# Pd2SiGe (Pmc2_1): biaxial strain in the (001) plane for a specified strain normal to the plane

For Pd2SiGe (Pmc2_1), the biaxial strain in the (001) plane giving a strain normal to the plane of −3.26 %, within 0.30 %, is located through PET-OMAD-S calculations in UPET 0.3.1. The available settings are limited to -3, -1.5, +1.5 and +3 %. No other values can be run.

The search begins at −1.5 %, with a result of 1.79 %. The current value is too high, and a crystal that is stretched in a plane usually gets thinner across it. The search therefore moves to +3 %. The result there is −3.19 %. That meets the target within the tolerance. The search stops here after two runs.